At what shear strain between [001] and [010] does the minimum direct gap of Si5GeN8 (Cc) reach 4.105 eV, within 0.007 eV? Calculations with PBEsol in VASP 6.6.1 are used to answer this. The available settings are limited to 0, +2.25, +4.5 and +6.75 %.

At 0 %, the first run yields 4.136 eV. With the extreme setting already giving too high a value, only settings in one direction are left to test. Next is +4.5 %, with a result of 4.090 eV.

A straight line through the two latest runs meets the target at roughly +3.0 %. The next run is therefore at +2.25 %, the nearest available setting, giving 4.124 eV. The results for +2.25 % and +4.5 %, two neighbouring settings, lie on either side of 4.105 eV and both miss the tolerance. The best available setting is +4.5 %, giving 4.090 eV. By linear interpolation, the target corresponds to approximately +3.5 %.